The task is to find, among 15 crystals of four elements, a crystal whose longitudinal speed of sound is 4.133 km/s within 0.200 km/s. Each candidate is calculated in turn with PBEsol, using the unnamed plane-wave code.

The volume per atom of every candidate is already known from earlier calculations. The table lists these values.

```
candidate    structure  volume per atom (Å³)
TaNbRuC          P-6m2                13.528
ZrTi2WC4         I-4m2                10.605
Sr3Zr2TiO9        Cmmm                13.349
Th2BrN2Cl         P4mm                19.687
Y3BiSe2O4         Amm2                17.366
Ca2SiGeO6        Fm-3m                 9.749
La2SeNF           C2/m                21.440
MgCdHg3Se5        Imm2                28.136
SrHf2PbO6         Imm2                13.642
AlGa2In2P5         R3m                22.235
Nb2MoCN2        I4/mmm                10.455
Mg2BeCd2Te5        R3m                31.360
SrTaNO2           C2/m                13.049
Al3CoNiRh         P4mm                12.083
La2HfPbO6          R-3                15.980
```

Guide for the search: in earlier results for crystals of four elements, a larger volume per atom mostly came with a lower longitudinal speed of sound. For the first candidate, TaNbRuC, the result is 5.802 km/s. This is too high, so the next candidate has a larger volume per atom: Th2BrN2Cl, at 19.687 Å³. It gives 3.953 km/s. This is the crystal sought. It was found after two runs.